### Locating the strain along [100] under uniaxial stress that gives Co5Ir (Cmmm) a chosen density

For Co5Ir (Cmmm), the question is which strain along [100] under uniaxial stress gives a density of 11.60 g/cm³, to within 0.01 g/cm³. It is answered with MACE-MPA-0 calculations in MACE. The available settings are limited to -3, -2, -1 and 0 %.

First run: 11.56 g/cm³ at 0 %.

The value so far is too low. Since stretching a crystal usually lowers its density, the next setting is -1 %, which gives 11.60 g/cm³. The result is close enough to the target, and no further runs are needed.